This section describes a search among 12 crystals of two elements for a bulk modulus of 42.1 GPa, within a tolerance of 4.0 GPa. Each candidate was calculated in turn with MS2 as implemented in GPAW 26.7.0. For each candidate, the volume per atom is already known from earlier calculations, as listed below.

```
candidate             volume per atom (Å³)
GaSb (zinc blende)                  28.519
PbS (rock salt)                     26.163
InP (zinc blende)                   25.622
CdTe (wurtzite)                     34.213
SiGe (Pmma)                         21.356
MgO (rock salt)                      9.341
Mg2Ge (antifluorite)                21.547
BAs (wurtzite)                      13.593
SiGe (wurtzite)                     21.383
Mg2Sn (antifluorite)                25.761
PbSe (rock salt)                    28.686
AlSb (zinc blende)                  29.267
```

In earlier results for crystals of two elements, the volume per atom and the bulk modulus mostly move in opposite directions, so that a larger volume per atom goes with a lower bulk modulus. We use this to pick candidates.

A first calculation for MgO gives 165.2 GPa. Since the result is too high, we moved to a larger volume per atom and calculated AlSb (29.267 Å³), obtaining 57.6 GPa. The linear estimate based on the last two results is a volume per atom of about 32.137 Å³. We therefore calculated CdTe, whose volume per atom of 34.213 Å³ is the closest among those left, and obtained 40.6 GPa. This crystal satisfies the target of 42.1 GPa, which ends the search.